## Screening of crystals of space group Pm for a target bulk modulus

Among 12 crystals of space group Pm, a crystal with a bulk modulus of 57 GPa (tolerance 1 GPa) is sought. Candidates are calculated one after the other with PBEsol using VASP 6.6.1. Earlier calculations have given the mean nearest-neighbour distance for every candidate. These values are collected below.

```
candidate      mean nearest-neighbour distance (Å)
AlGa2InSb3P                                 2.5390
Mg2Zn2Te3Se                                 2.6037
Cd4TeSeS2                                   2.5756
Al3GaSb2As2                                 2.5110
Ba3SrBr2N2                                  2.8497
GaIn3SbAs2P                                 2.5338
Mg3Zn3W2N8                                  1.9378
Ga6Sb3AsP2                                  2.4628
K2Y2S3O                                     2.6237
Zn2Cd2Se3S                                  2.4354
La2Br5Cl                                    3.0213
AlGa2InBi2As2                               2.5559
```

For crystals of space group Pm, a lower bulk modulus has mostly been found together with a larger mean nearest-neighbour distance in earlier results, and candidates are chosen on this basis. The first crystal calculated is K2Y2S3O, with a bulk modulus of 43 GPa. The value falls short of the target. Next, Al3GaSb2As2 is chosen for its smaller mean nearest-neighbour distance (2.5110 Å), and 61 GPa is obtained. By a straight line through the last two points, the target lies near a mean nearest-neighbour distance of 2.5360 Å. GaIn3SbAs2P, with 2.5338 Å, comes closest and gives 56 GPa. The crystal looked for is thus identified, its result matching the target of 57 GPa.